Among 14 point defects in crystals that contain oxygen, we look for one with a change in volume per atom within 0.20 % of -1.56 %. Calculations with PBEsol in the unnamed code are run for one candidate at a time.

Earlier calculations give the distance to the site's neighbours of each candidate, as listed in the table below.

| candidate | crystal structure | defect | mean distance to neighbours (Å) |
|---|---|---|---|
| Zn3TeO6 | R3 | 8.33% Fe | 2.06 |
| Ti3PbO7 | P2_1/m | Ge-doped, cell of 44 atoms | 2.30 |
| LiTi2O4 | spinel | 12.5% Cl | 2.41 |
| Zn2GaNO2 | Cmc2_1 | Pb-doped, cell of 36 atoms | 2.20 |
| ZrSiO4 | Imm2 | 12.5% Sb, −1.5% biaxial strain in the (110) plane | 1.98 |
| Mg5ZnO6 | Amm2 | Na-doped, cell of 48 atoms | 2.21 |
| Ba3SiO5 | I4/mcm | Ge-doped, cell of 72 atoms | 1.76 |
| CaSiO3 | cubic perovskite | S-doped, cell of 40 atoms | 2.09 |
| MgO2 | Pa-3 | Br-doped, cell of 48 atoms | 2.19 |
| Ta3VO10 | Pm | 10% F | 1.99 |
| HfO2 | P4_2/nmc | 25% Co | 1.82 |
| BaTiO3 | Pmm2 | F-doped, +0.8% biaxial strain in the (100) plane, cell of 40 atoms | 2.15 |
| InAgO2 | R-3m | Ge-doped, cell of 28 atoms | 1.95 |
| BSbO4 | I4_1/amd | 12.5% Mo | 2.06 |

For point defects in crystals that contain oxygen, earlier results show that distance to the site's neighbours and change in volume per atom mostly rise together: a larger distance to the site's neighbours usually means a larger change in volume per atom. The choice follows from this.

1. First, BSbO4 with 12.5% Mo is calculated. The result is -0.39 %.
2. To bring the value down, we pick a crystal whose distance to the site's neighbours is smaller: ZrSiO4 with 12.5% Sb, at 1.98 Å. The result is -0.82 %.
3. A straight line through the last two results puts the target at a distance to the site's neighbours of about 1.84 Å. Among the remaining candidates, HfO2 with 25% Co comes nearest, with 1.82 Å, and gives -1.54 %.

This crystal meets the target of -1.56 % within the tolerance, so it is the one we wanted.